Which pressure gives GaInN2 (R-3m) the maximum zone-centre phonon frequency without LO shift we want

The target is a maximum zone-centre phonon frequency without LO shift of 624.00 cm⁻¹ for GaInN2 (R-3m), within 3.00 cm⁻¹. I varied the pressure and calculated each setting with PBEsol in VASP 6.6.1. Any run would have to use one of 0, 4, 8 and 16 GPa.

Starting at 0 GPa, I got 561.58 cm⁻¹.

Since the first run already used a setting at the end of the range, there was nowhere to go but back. Its value had been too low. I moved to 4 GPa. That run gives 579.00 cm⁻¹.

A straight line through the last two runs reaches the target at about 14.3 GPa. The nearest available setting is 16 GPa, which gives 624.97 cm⁻¹.

This one is within the tolerance. The search is finished.

The table below lists every run in the order it was done.

| pressure (GPa) | max. phonon at Γ, no LO shift (cm⁻¹) |
|---|---|
| 0 | 561.58 |
| 4 | 579.00 |
| 16 | 624.97 |